At which biaxial strain in the (10-10) plane does the in-plane stress of ScInN2 (R-3m) come to 5.380 GPa, within 0.600 GPa? We answer this with PBE runs in VASP 6.6.1. The only settings we can calculate are -2, -1, +1 and +2 %.

We begin with +1 %, which yields 3.514 GPa.

So far the value is too low, and more stretching needs more tensile stress. This points to +2 % as the next setting. It gives 6.589 GPa.

Neither +1 % nor +2 % gives a result within the tolerance of the target value, although 5.380 GPa lies between them and the two settings are neighbours. +2 % is closer, at 6.589 GPa. Drawing a straight line between the two results, the target falls at about +1.6 %.